## Finding a wanted band gap among crystals that contain indium

This section searches 16 crystals that contain indium for a crystal with a band gap of 2.136 eV, allowing a deviation of 0.200 eV. Calculations with HSE06 in VASP are carried out for one candidate after another. The atomic positions and cell shapes were optimized in advance with another method, PBEsol. For all candidates, the mean atomic mass is available in advance, as shown below.

```
candidate   structure  mean atomic mass (u)
Sc3InO6            Cm                 34.57
KIn3Sb2Te2      P-4m2                110.28
InP          wurtzite                 72.90
AlGa2InO6          R3                 37.72
AlIn2Sb2As      I-4m2                 95.84
YAlInN3          P3m1                 45.45
AlInSbN          P3m1                 69.39
GaInSbN            Pm                 80.08
InBAsP           Ima2                 57.88
AlGaInSb3          P1                 96.13
AlIn2N3        Cmc2_1                 49.77
AlGaInSb3        I4mm                 96.13
Gd3InN          Pm-3m                120.12
ScAl2InO6        Imm2                 30.97
KGaIn2          F-43m                 84.62
Al3Ga2InP6         Cm                 43.42
```

The choice is guided by earlier results for crystals that contain indium, in which a higher mean atomic mass was mostly accompanied by a smaller band gap.

The first candidate is AlGaInSb3 (P1), whose band gap comes out as 0.000 eV. Because the last result is too low, the search moves to a crystal with a lower mean atomic mass, namely InBAsP (57.88 u). The result is 0.696 eV. Since the result is below the target, a crystal with a lower mean atomic mass is chosen next. This is Sc3InO6, whose mean atomic mass is 34.57 u, and its result is 5.319 eV. A straight line fitted to the previous two results reaches the target at a mean atomic mass of about 50.62 u. Of those not yet calculated, AlIn2N3 (49.77 u) comes nearest and yields 2.094 eV. Since this result is within the tolerance of the target value, the search among the candidates is complete.